Let's find which volume per atom brings the pressure of Ru (Pm-3m) to -6.5 GPa, within 1.0 GPa. The calculations use BLYP in VASP. Runs exist for 15.993, 16.659, 17.326, 17.992 and 18.658 Å³. Those are the only settings we can pick from.

At 16.659 Å³, the first calculation comes out at 0.6 GPa. The current value is too high. It is known that a smaller volume means a higher pressure. Following that, the next setting is 17.326 Å³, with a result of -6.2 GPa. That meets the target of -6.5 GPa within the tolerance. The search took two runs in total.